# Finding a target elastic constant C12 among crystals of three elements

Question for this entry: which of the 17 crystals of three elements reaches an elastic constant C12 of 57 GPa (within 1 GPa)? Each candidate gets its own Stillinger-Weber calculation in LAMMPS 22 Jul 2025.

From earlier calculations I already have the mean nearest-neighbour distance of each candidate:

```
candidate  structure  mean nearest-neighbour distance (Å)
Zn3Te2Se       I-4m2                               2.5597
ZnCdSe2        P-4m2                               2.5090
Cd4HgSe5         I-4                               2.6212
Zn4HgTe5         I-4                               2.6570
Zn6Te5Se       P-4m2                               2.6003
ZnCd3Te4       P-43m                               2.7201
Hg3TeS2        I-4m2                               2.5862
Zn3CdSe4       P-4m2                               2.4821
Zn5Te4S          R3m                               2.5479
ZnCd6S7        I-4m2                               2.4899
Cd5Te4Se         R3m                               2.7442
Zn2CdS3       P6_3mc                               2.3637
Zn6Te5Se        P3m1                               2.5899
CdZnS2          P3m1                               2.3855
Zn5HgSe6        P3m1                               2.4645
HgCdSe2         P3m1                               2.6234
Zn5Se2S3       I-4m2                               2.3813
```

From what I have seen before for crystals of three elements, the elastic constant C12 tends to fall as the mean nearest-neighbour distance rises. I pick candidates on that basis.

1. Starting with Zn4HgTe5, I get an elastic constant C12 of 38 GPa.
2. That is too low, so next is a crystal with a smaller mean nearest-neighbour distance: CdZnS2, at 2.3855 Å. It gives 52 GPa.
3. To bring the value up I chose Zn2CdS3, whose mean nearest-neighbour distance of 2.3637 Å is smaller. Its result is 57 GPa.

This is within tolerance, so the search ends here after three runs.